## Search for the strain along [1-100] under uniaxial stress that gives La2FeBiO6 (R-3) the wanted transverse strain

The aim is to find the strain along [1-100] under uniaxial stress at which La2FeBiO6 (R-3) has a transverse strain of -0.3 % (within 0.1 %), using r2SCAN calculations carried out with VASP. Only the settings -1.6, -0.8, +0.8 and +1.6 % were accessible in the calculations.

A value of -0.6 % is obtained in the first run, at +1.6 %. The value obtained so far is too low. Since a crystal that is stretched in one direction usually shrinks across it, the next run uses -0.8 %, which gives 0.3 %. The linear estimate based on the last two runs is about +0.80 %. Running at the nearest available setting, +0.8 %, yields -0.3 %. That is close enough to -0.3 %, and the search concludes after three runs.